Crystals of space group P4/mmm that contain nitrogen: selection by maximum zone-centre phonon frequency without LO shift

Which of 12 crystals of space group P4/mmm that contain nitrogen has a maximum zone-centre phonon frequency without LO shift of 481.8 cm⁻¹, within 10.0 cm⁻¹? To answer this, the maximum zone-centre phonon frequency without LO shift is computed with r2SCAN, using the unnamed code, for one candidate at a time. The mean atomic mass of each candidate is already known and is listed in the table below.

```
candidate  mean atomic mass (u)
TiNbCN                       42
Sr6CSN2                      60
Zr2TiNbN4                    47
ScAlN2                       25
Ti4CN3                       31
Zr2CN                        52
Sc3GaN4                      33
TiTaCN                       64
Gd4BiSbN4                   102
Sc3AlN4                      27
YGaN2                        47
ScAl2InN4                    34
```

Earlier results for crystals of space group P4/mmm that contain nitrogen show that those with a higher mean atomic mass mostly have a lower maximum zone-centre phonon frequency without LO shift. This guides the choice of candidates.

Starting with Zr2CN, the search obtains a maximum zone-centre phonon frequency without LO shift of 509.1 cm⁻¹. This is too high, so the next candidate should have a higher mean atomic mass: Sr6CSN2, with 60 u. It gives 475.7 cm⁻¹. Since this result is within the tolerance of the target value, the search among the candidates is complete.